I looked among 11 films with (010) faces for an electron affinity of 4.48 eV, within 0.09 eV. The electron affinity was calculated for one candidate after another, with r2SCAN in VASP. Values of the band gap from earlier calculations are available for all candidates. They are listed here.

```
candidate          crystal structure    film  band gap (eV)
Al4AsP3(010)                      Cm   5.9 Å           0.66
Al3Ga3Sb2As4(010)                 Cm  18.8 Å           0.85
Mg2Zn2CdTe5(010)                Imm2   6.7 Å           2.20
LuScAlN3(010)                   Imm2   6.8 Å           1.10
Cu2SnS3(010)                      Cc  17.5 Å           0.24
HgP4(010)                     P2_1/c   7.8 Å           0.63
Sn2Pb3S5(010)                   C2/m  11.7 Å           1.51
Al2InBi2As(010)                   Cm   6.7 Å           0.25
ScTaO4(010)                     P2/c  11.3 Å           4.51
CuAgS(010)                      Cmcm  10.1 Å           0.59
CaLiN(010)                      Pnma   7.3 Å           1.02
```

For films with (010) faces, earlier results indicate that a larger band gap mostly goes with a smaller value of electron affinity, and I chose the candidates with this in mind.

My first calculation was for Mg2Zn2CdTe5(010). The result is 3.42 eV.

The result lies below the target, so the next candidate was Al3Ga3Sb2As4(010), with a smaller band gap of 0.85 eV. Its result is 4.06 eV.

Since the result is too low, the next candidate has a smaller band gap. I chose Al2InBi2As(010) (0.25 eV), which gives 4.47 eV.

This crystal meets the target of 4.48 eV, and I ended the search here.